Which of 12 crystals of space group Immm has a band gap of 1.650 eV, within 0.070 eV? The band gap is calculated for one candidate at a time with PBE in the unnamed code.

The table below gives the mean nearest-neighbour distance of each candidate, taken from earlier calculations.

```
candidate  mean nearest-neighbour distance (Å)
Sc3Al2N5                                 2.121
Ti2GeSnO8                                1.944
Li2PdO2                                  1.969
Nb3WSi8                                  2.667
Co2PtSi6                                 2.346
Ni4RuSi10                                2.350
TiGe3O8                                  1.909
AlInCu2F8                                1.950
Zr2GeO6                                  2.140
TiSn3O8                                  2.022
Mg3Sn2O5                                 2.100
Si3GeO8                                  1.788
```

For crystals of space group Immm, earlier results link mean nearest-neighbour distance and band gap. A larger mean nearest-neighbour distance usually comes with a smaller band gap. The next candidate is chosen on this basis.

Nb3WSi8 goes first and gives 0.000 eV. Since this falls short of the target, the search moves to a smaller mean nearest-neighbour distance. Ni4RuSi10 has 2.350 Å and gives 0.000 eV. This is below the target. A candidate with a smaller mean nearest-neighbour distance is needed, and Li2PdO2 (1.969 Å) is chosen. It gives 1.169 eV. A straight line through the last two results puts the target at a mean nearest-neighbour distance of about 1.812 Å. Of the candidates left, Si3GeO8 is closest, at 1.788 Å. It gives 3.537 eV. By a straight line through the last two results, the target lies near a mean nearest-neighbour distance of 1.932 Å. Ti2GeSnO8 comes closest among the rest (1.944 Å) and gives 1.494 eV. The result is below the target, so a crystal with a smaller mean nearest-neighbour distance comes next. This is TiGe3O8, with 1.909 Å. Its result is 1.623 eV. Its value meets the target of 1.650 eV. This is the crystal that was looked for.